Search among 10 films that contain aluminium for a band gap of 1.277 eV, tolerance 0.100 eV. Method: r2SCAN in VASP 6.6.1, one candidate per run.

Earlier calculations give the mean nearest-neighbour distance of each candidate:

| candidate | crystal structure | film | mean nearest-neighbour distance (Å) |
|---|---|---|---|
| Al4RuMo(100) | Cmmm | 4.5 Å | 2.59 |
| AlBN2(11-20) | P3m1 | 7.1 Å | 1.59 |
| AlBSbN(11-20) | P3m1 | 5.1 Å | 1.76 |
| Al3Ru2(101) | I4/mmm | 12.0 Å | 2.51 |
| AlGaNi2(110) | Heusler | 4.1 Å | 2.47 |
| NbAl6W(010) | C2/m | 7.7 Å | 2.64 |
| Al4GeO8(001) | C2/m | 15.1 Å | 1.78 |
| Al2InBi2As(010) | Cm | 6.7 Å | 2.59 |
| Al4Cu(110) | I4/mmm | 6.0 Å | 2.65 |
| Al2InP3(11-20) | P3m1 | 4.0 Å | 2.32 |

For films that contain aluminium, earlier results show a trend: those with a larger mean nearest-neighbour distance mostly have a smaller band gap. The search uses this.

The first run is on Al2InP3(11-20). It gives 2.525 eV.

Too high, so we look for a larger mean nearest-neighbour distance. Al4Cu(110) has 2.65 Å. It gives 0.000 eV.

Linear estimate from the last two results: mean nearest-neighbour distance near 2.48 Å. Closest remaining candidate: AlGaNi2(110), at 2.47 Å. Result: 0.000 eV.

Search closed. Based on the results so far and the search rule, the target crystal should have a mean nearest-neighbour distance between 2.32 Å and 2.47 Å. No untried candidate falls in that range. The closest result was that of Al2InP3(11-20), at 2.525 eV.